## Exercise: choosing among sulfur vacancies in crystals that contain sulfur by defect formation energy

Task: search 14 sulfur vacancies in crystals that contain sulfur for a defect formation energy of 1.734 eV within 0.090 eV, running PBE+D3(BJ) in VASP for one candidate at a time.

Start from maximum shift of a host atom, known for each candidate from earlier calculations.

| candidate | crystal structure | defect | max. shift of a host atom (Å) |
|---|---|---|---|
| WMo3Se4S4 | P3m1 | S vacancy (site 3 of 4), cell of 35 atoms | 0.09 |
| PtSnSe2S2 | P3m1 | S vacancy (next to 3 Pt), cell of 23 atoms | 0.13 |
| VMoS4 | P-6m2 | S vacancy (next to 3 Mo), cell of 23 atoms | 0.04 |
| Sn4SeS7 | Pm | S vacancy (site 4 of 7), cell of 23 atoms | 0.69 |
| ZrHfTa2S8 | P2/m | S vacancy (next to 2 Hf and 1 Ta), cell of 23 atoms | 0.04 |
| BiSb3Te3S3 | Cm | S vacancy (next to 2 Bi), cell of 29 atoms | 0.15 |
| GaInS2 | R3m | S vacancy (next to 3 Ga), cell of 27 atoms | 0.25 |
| ZrHf3SeS7 | Cm | S vacancy (site 7 of 7), cell of 23 atoms | 0.09 |
| TaMo3Te3S5 | Pm | S vacancy (site 4 of 5), cell of 23 atoms | 0.24 |
| Nb2W2SeS7 | Pm | S vacancy (site 7 of 7), cell of 23 atoms | 0.06 |
| Mo4TeSeS6 | P3m1 | S vacancy (site 2 of 6), cell of 35 atoms | 0.08 |
| W2Mo2Se5S3 | P3m1 | S vacancy (site 3 of 3), cell of 35 atoms | 0.09 |
| ZrHfSeS3 | P3m1 | S vacancy (site 3 of 6), cell of 35 atoms | 0.30 |
| NbS2 | P6_3/mmc | S vacancy, cell of 23 atoms | 0.37 |

Guide: in earlier results for sulfur vacancies in crystals that contain sulfur, the defect formation energy is mostly lower where the maximum shift of a host atom is larger. The search begins with the S vacancy in W2Mo2Se5S3, giving 3.477 eV. Since the value is too high, the S vacancy in NbS2 follows, its maximum shift of a host atom being larger at 0.37 Å. It yields 2.716 eV. Too high, so the next pick has a larger maximum shift of a host atom: the S vacancy in Sn4SeS7, 0.69 Å, giving 1.747 eV. The search ends here: this crystal is the one sought, after three runs.